### Candidates with a given maximum zone-centre phonon frequency without LO shift from crystals of space group P3m1

For 12 crystals of space group P3m1, the question is which one has a maximum zone-centre phonon frequency without LO shift of 652.7 cm⁻¹, give or take 20.0 cm⁻¹. The maximum zone-centre phonon frequency without LO shift of each candidate is calculated in turn with PET-OMAD-S in UPET 0.3.1. Listed below is the mean nearest-neighbour distance of the candidates, as found in earlier calculations.

| candidate | mean nearest-neighbour distance (Å) |
|---|---|
| Al4Sb3As | 2.586 |
| Zn3Pb3TeS5 | 2.475 |
| V3Al2WC2 | 2.193 |
| ZnCdSe2 | 2.492 |
| Ge4PbC3 | 1.977 |
| HgGeAsN | 2.097 |
| AlGa3In2N6 | 1.962 |
| Si2SnPbC2 | 2.102 |
| GaInSb2N4 | 2.078 |
| Ga3SbAs2 | 2.481 |
| Al2CuGeC | 2.167 |
| Al6Sb2P3N | 2.315 |

For crystals of space group P3m1, earlier results suggest that the maximum zone-centre phonon frequency without LO shift is mostly lower where the mean nearest-neighbour distance is larger. Candidates are chosen with this in mind.

For ZnCdSe2, the first candidate, the result is 207.7 cm⁻¹. Since the value is below the target, a candidate with a smaller mean nearest-neighbour distance is chosen: HgGeAsN, at 2.097 Å. Its result is 661.5 cm⁻¹. With this result, the search has found its crystal.